### A hunt through crystals that contain tin for a given shear modulus

We have 11 crystals that contain tin and want one with a shear modulus of 22.4 GPa, give or take 3.0 GPa. Each candidate gets its own MACE-MPA-0 calculation in MACE 0.3.16. Earlier work has calculated the formation energy for all candidates. The table lists them.

```
candidate    structure  formation energy (eV/atom)
KBaNbSnO6        F-43m                      -2.469
YVNi2Sn2           R3m                      -0.328
MgSnPbSe3         P3m1                      -0.712
Yb3SnO           Pm-3m                      -1.844
CuAu5Sn6         P-3m1                      -0.161
Si3GeSnC3         Pmm2                       0.203
TiSiSn2O8         Cmm2                      -2.337
Sn8Sb4Br3Cl       R-3m                      -0.286
Ta4SnPbC4         P3m1                       0.149
In2CuSn3      P6_3/mmc                       0.046
Sr2ZrSnO6         P4/m                      -2.877
```

Among crystals that contain tin, a higher formation energy mostly goes with a lower shear modulus, according to earlier results. The search uses this to pick its next candidate.

First up is Sn8Sb4Br3Cl, yielding 9.4 GPa. That is too low, so we pick a crystal with a lower formation energy: MgSnPbSe3, with -0.712 eV/atom. It gives 22.2 GPa. That matches the target of 22.4 GPa, and the search ends after two runs.